# Target ionisation energy among films with (010) faces

The search covers 17 films with (010) faces and looks for an ionisation energy of 6.647 eV within 0.200 eV. Each candidate is calculated in turn with HSE06@PBE in GPAW. Crystal structures come from a prior relaxation with PBEsol.

The following band gaps come from earlier calculations on the candidates.

| candidate | crystal structure | film | band gap (eV) |
|---|---|---|---|
| AlGaIn2P4(010) | Cm | 4.0 Å | 2.702 |
| Si2CN4(010) | P2_1/m | 4.1 Å | 2.004 |
| AlIn2N3(010) | Imm2 | 5.1 Å | 1.227 |
| GeSnO4(010) | Cmmm | 16.4 Å | 2.427 |
| Li4SiGeO6(010) | Cm | 9.5 Å | 5.926 |
| ZrHfO4(010) | P2_1/m | 3.6 Å | 5.542 |
| Si2N2O(010) | – | 8 Å, N at the surface | 4.506 |
| Al2In3SbP4(010) | Cm | 6.2 Å | 1.114 |
| KInI2(010) | – | 12 Å, K at the surface | 1.809 |
| ZnCd2SeS2(010) | Imm2 | 6.1 Å | 2.575 |
| CsInSe3(010) | P2_1/c | 11.8 Å | 2.561 |
| Zn2CdO3(010) | Imm2 | 20.0 Å | 1.722 |
| Si2Ge3Sn(010) | Imm2 | 18.2 Å, H-capped | 1.044 |
| GaAlN2(010) | Cm | 6.3 Å | 3.596 |
| AlHO2(010) | Pnma | 4.3 Å | 5.753 |
| KIO3(010) | P2_1/m | 6.4 Å | 5.383 |
| NaLiSb2Se4(010) | Cm | 14.3 Å | 0.576 |

Within films with (010) faces, candidates with a larger band gap have mostly shown a higher ionisation energy in earlier results, which directs the selection.

1. AlIn2N3(010) comes first and gives 5.472 eV.
2. This is too low, so the next candidate has a larger band gap: ZnCd2SeS2(010), with 2.575 eV. It gives 6.150 eV.
3. A straight line through the last two results puts the target at a band gap of about 3.563 eV. Of the remaining candidates, GaAlN2(010) comes nearest (3.596 eV) and gives 6.767 eV.

With this crystal the target 6.647 eV is met, and the search ends after three runs.